## Which value of the biaxial strain in the (010) plane brings WMo2Si6 (C222) to the wanted volume per atom

The question was what biaxial strain in the (010) plane brings the volume per atom of WMo2Si6 (C222) to 13.9 Å³, give or take 0.1 Å³. I searched for the answer with rSCAN in VASP 6.6.1. Any run I do has to be at one of 0, +1, +2 and +3 %, as no other settings are possible.

I started at 0 % and got 13.3 Å³.

The last result was too low, and since stretching a crystal usually gives it more volume, +2 % was the sensible next setting. That run gave 13.7 Å³.

From a linear estimate based on the last two results, the target should lie near +3.0 %. I ran the closest available setting, +3 %, and got 14.0 Å³.

That falls within the tolerance, so I did not need further runs. It took three runs in all.